Among 13 chlorine-doped crystals, a crystal with a substitution energy of 4.7 eV within 0.2 eV is sought. The substitution energy is obtained for one candidate after another from MACE-MPA-0 calculations in MACE 0.3.16. For each candidate, the distance to the site's neighbours is already known from previous calculations and is listed below.

| candidate | crystal structure | defect | mean distance to neighbours (Å) |
|---|---|---|---|
| AlN | wurtzite | Cl-doped, cell of 72 atoms | 2.31 |
| Nb2CN | Imm2 | Cl-doped, cell of 32 atoms | 2.43 |
| Zr2AlC | P6_3/mmc | Cl-doped, cell of 32 atoms | 2.50 |
| Zr4O | R-3 | Cl-doped, cell of 30 atoms | 2.46 |
| MgHgTe2 | I-42d | Cl-doped, cell of 40 atoms | 3.16 |
| CsLaS2 | R-3m | Cl-doped, cell of 28 atoms | 3.14 |
| ZrO2 | P4_2/nmc | Cl-doped, cell of 24 atoms | 2.39 |
| Ca4Te3Se | Pm-3m | Cl-doped, cell of 32 atoms | 3.31 |
| BeCd5Se3S3 | P3m1 | Cl-doped, cell of 48 atoms | 2.80 |
| PbO2 | rutile | Cl-doped, cell of 24 atoms | 2.64 |
| Pd3PtTe4Se4 | P3m1 | Cl-doped, cell of 36 atoms | 2.68 |
| La2O3 | C2/m | Cl-doped, −2.4% biaxial strain in the (10-10) plane, cell of 40 atoms | 2.79 |
| Cd4TeSe3 | P4/mmm | Cl-doped, cell of 32 atoms | 2.97 |

Earlier results for chlorine-doped crystals show that those with a larger distance to the site's neighbours mostly have a lower substitution energy. This guides the choice of the next candidate.

A first calculation, for Cl-doped MgHgTe2, gives −1.1 eV. Since the result falls short of the target, the next candidate should have a smaller distance to the site's neighbours. This is Cl-doped ZrO2 (2.39 Å), which gives 4.8 eV. The search is therefore complete, with this crystal as the result after two runs.